Question: at which strain along [100] under uniaxial stress does Sc3Ta3Al2N2 (Amm2) reach a volume per atom of 15.38 Å³, to within 0.01 Å³? The answer comes from PBEsol calculations run in Quantum ESPRESSO. Runs exist for 0, +1, +2 and +3 % and for no other settings.

We start at 0 %, which gives 15.31 Å³. So far the result is too low. We know that stretching a crystal usually gives it more volume, so the search moves to +1 %. That run gives 15.37 Å³. That counts as a match for the target, and the search ends here after two runs.